**Crystals that contain potassium: a search on formation energy**

Which of 11 crystals that contain potassium gives a formation energy of -1.1150 eV/atom? We accept results within 0.1000 eV/atom. Calculations use SCAN in VASP 6.6.1, one candidate at a time. Earlier calculations cover the mean nearest-neighbour distance of each candidate. The values are collected in this table.

\begin{tabular}{lr}
\hline
candidate & mean nearest-neighbour distance (Å) \\
\hline
KGaSiO4 (P6\_3) & 1.8338 \\
KGaIn2 (F-43m) & 3.2294 \\
KAlF4 (I-4m2) & 1.8620 \\
KGaF4 (I-4m2) & 1.9430 \\
KScZr2O6 (Amm2) & 2.0928 \\
K2PtI3Br (Amm2) & 2.7861 \\
KNa3Te2O6 (P-3) & 2.0900 \\
K3Sr (Cu3Au type) & 4.6183 \\
K2ZrAlBO6 (R3m) & 1.8083 \\
KLuZr2O6 (Pmm2) & 2.0923 \\
KNbO3 (P4mm) & 2.1134 \\
\hline
\end{tabular}

We pick candidates using earlier results for crystals that contain potassium. In that group, mean nearest-neighbour distances and formation energies mostly rise together. First up is KScZr2O6, with a formation energy of -3.3900 eV/atom. Too low. We move to a larger mean nearest-neighbour distance and try KGaIn2 (3.2294 Å). The result is -0.0418 eV/atom. The last two results suggest, by a straight line, a mean nearest-neighbour distance of about 2.8651 Å. Among those left, K2PtI3Br is nearest with 2.7861 Å. It yields -1.2200 eV/atom. Status: finished, no crystal found. From the results and the search rule, the wanted crystal would need a mean nearest-neighbour distance from 2.7861 Å to 3.2294 Å. No remaining candidate has a mean nearest-neighbour distance in that span. The closest value was the one for K2PtI3Br, at -1.2200 eV/atom.